### Screening crystals that contain copper by shear modulus

We searched 13 crystals that contain copper for a shear modulus of 22.92 GPa within 1.00 GPa, running PET-MAD-S 1.6 in UPET 0.3.1 on one candidate at a time.

Earlier calculations had given the volume per atom for every candidate, as listed below.

```
candidate     structure  volume per atom (Å³)
MgCu3Se2S2         P3m1                19.925
Cu2HgSiSeS3          Cm                19.997
GaCd2CuS4         I-42m                21.820
Cu2PdO4          I4_1/a                10.305
Cu2AgAu3Sn2          Pm                18.090
CuH2             rutile                 7.053
Mg2CuAuF6         Fm-3m                11.822
CdCuS2             P3m1                20.989
In2Cu2Te3S           C2                27.729
Cu9Au2Pt          P-3m1                12.878
CuAu2Pt3           C2/m                15.431
ZnCu2SnSe2S2        P-4                21.460
HfZnCu2Se4        I-42m                22.842
```

The choice was guided by earlier results for crystals that contain copper: a larger volume per atom mostly went with a lower shear modulus.

The shear modulus of Cu2PdO4, the first candidate, was 52.58 GPa. This was too high, so the next candidate had a larger volume per atom: GaCd2CuS4, at 21.820 Å³. It gave 22.23 GPa. This was the crystal being looked for, and the search ended there.